Calculations with SevenNet-0, carried out in SevenNet, are used to find the biaxial strain in the (100) plane that brings the mean nearest-neighbour distance of ZrTiW2Si4 (Pmm2) to 2.5861 Å, within 0.0007 Å. Of all possible settings, only -0.5, 0, +0.5 and +1 % are covered by calculations.

Starting at -0.5 % yields 2.5815 Å. The value so far is too low. Since stretching a crystal usually moves its atoms apart, the next setting is 0 %, on the side this points to. It gives 2.5856 Å. Here the result is close enough to 2.5861 Å to fall within the tolerance, which ends the search.